Here the biaxial strain in the (0001) plane is varied until the in-plane stress of In4SeSO4 (P-6m2) comes to -0.713 GPa, allowing 0.200 GPa either way. Each run is a SevenNet-0 calculation in SevenNet. Of all the settings one might want, only -1, -0.5, +0.5 and +1 % can actually be computed.

A first run at +1 % comes out at 1.595 GPa. The value so far is too high. Since more stretching needs more tensile stress, the next setting to try is +0.5 %, which gives 0.811 GPa. The linear estimate from the last two runs is about -0.47 %. The nearest setting I can use is -0.5 %, and it gives -0.838 GPa. This result is close enough to -0.713 GPa, and the search ends after three runs.